Among 13 sulfur-doped crystals, we look for one with a change in volume per atom of 2.20 % within 0.20 %, calculating candidates one at a time with PET-OMat-S in UPET.

Earlier calculations give the following values of distance to the site's neighbours for the candidates.

| candidate | crystal structure | defect | mean distance to neighbours (Å) |
|---|---|---|---|
| ScNbB4 | Pmmm | S-doped, cell of 24 atoms | 1.99 |
| CdP2 | I4_122 | S-doped, cell of 24 atoms | 2.18 |
| HfWN2 | Pmm2 | S-doped, cell of 32 atoms | 2.37 |
| SrClF | P4/nmm | S-doped, cell of 24 atoms | 3.32 |
| GaAgSe2 | I-42d | S-doped, cell of 40 atoms | 2.45 |
| Al2GaN3 | P3m1 | S-doped, cell of 24 atoms | 2.22 |
| TaNb5As3P3 | C2 | S-doped, cell of 36 atoms | 2.58 |
| TaNbMoP3 | R3 | S-doped, cell of 24 atoms | 2.52 |
| Al5GaAs6 | Cm | S-doped, cell of 36 atoms | 2.50 |
| GaAlN2 | P-4m2 | S-doped, cell of 32 atoms | 2.26 |
| MgAl2O4 | spinel | S-doped, cell of 56 atoms | 2.28 |
| K3I2Cl | P-3m1 | S-doped, cell of 24 atoms | 3.29 |
| Al2AsP | R3m | S-doped, +1.5% biaxial strain in the (0001) plane, cell of 28 atoms | 2.46 |

For sulfur-doped crystals, earlier results indicate that the change in volume per atom is mostly smaller where the distance to the site's neighbours is larger. This guides the choice.

For the first candidate, S-doped Al2GaN3, the change in volume per atom is 5.00 %.

Since the result is too high, we turn to a larger distance to the site's neighbours and take S-doped TaNb5As3P3 (2.58 Å). It gives −0.19 %.

Since the result is too low, we turn to a smaller distance to the site's neighbours and take S-doped MgAl2O4 (2.28 Å). It gives 2.23 %.

The search therefore ends here, with this crystal as the one sought.